**Finding the biaxial strain in the (001) plane at which ZnAl2O4 (spinel) reaches a wanted density**

For ZnAl2O4 (spinel), we ask which biaxial strain in the (001) plane gives a density of 4.72 g/cm³, with a tolerance of 0.01 g/cm³, and answer it with rigid-ion Morse runs in LAMMPS 22 Jul 2025. Runs can be performed at -2.4, -1.6, -0.8 and 0 %, but not at any intermediate setting.

Our first run is at 0 % and gives 4.67 g/cm³. Because stretching a crystal usually lowers its density, a value that is too low points toward -0.8 %. That run gives 4.69 g/cm³. Not far enough yet. Continuing to -1.6 % gives 4.72 g/cm³. This matches the target of 4.72 g/cm³ within the tolerance, so the search ends.